The search covers 16 films that contain nickel. The goal is a work function within 0.08 eV of 5.04 eV, computed with r2SCAN in the unnamed plane-wave code for one candidate after another. Each candidate's mean nearest-neighbour distance is already available from earlier calculations, as shown here.

| candidate | crystal structure | film | mean nearest-neighbour distance (Å) |
|---|---|---|---|
| ThNi2P2(100) | P4/nmm | 6.1 Å | 2.38 |
| ThNi(100) | Pnma | 20.8 Å | 2.77 |
| NiSi2(100) | I4/mcm | 8.2 Å | 2.32 |
| MnNiF6(11-20) | R-3 | 7.4 Å | 1.80 |
| Ta2Ni3(110) | P4/nmm | 4.4 Å | 2.41 |
| CaNiGe(100) | P4/nmm | 12.4 Å | 2.53 |
| CoNiSi2(100) | P2_1 | 8.8 Å | 2.25 |
| HfNi3(0001) | R-3m | 19.0 Å | 2.52 |
| Ni2SbAs(11-20) | P-6m2 | 7.5 Å | 2.39 |
| Ni3PdSi4(001) | – | 11 Å, Pd at the surface | 2.28 |
| HfGaNi(10-10) | P-62m | 5.9 Å | 2.52 |
| Ni2Ir7Ru5Si14(110) | – | 15 Å, Ni at the surface | 2.44 |
| BeNi(110) | CsCl type | 7.3 Å | 2.22 |
| FeNi(001) | Pmma | 8.6 Å | 2.43 |
| Ni3Sn2(001) | Pnma | 12.3 Å | 2.51 |
| LaNiBP(100) | P4/nmm | 10.1 Å | 2.16 |

Earlier calculations on films that contain nickel show mean nearest-neighbour distances and work functions mostly moving in opposite directions: a larger mean nearest-neighbour distance tends to come with a smaller work function. The search relies on this.

The first candidate is CaNiGe(100), with a work function of 3.26 eV. To raise the value, the next choice has a smaller mean nearest-neighbour distance: BeNi(110), with 2.22 Å, giving 5.17 eV. By a linear estimate, the target corresponds to a mean nearest-neighbour distance of about 2.24 Å. The next candidate is CoNiSi2(100), nearest at 2.25 Å, which gives 5.06 eV. This is the crystal the search was looking for. It took three runs.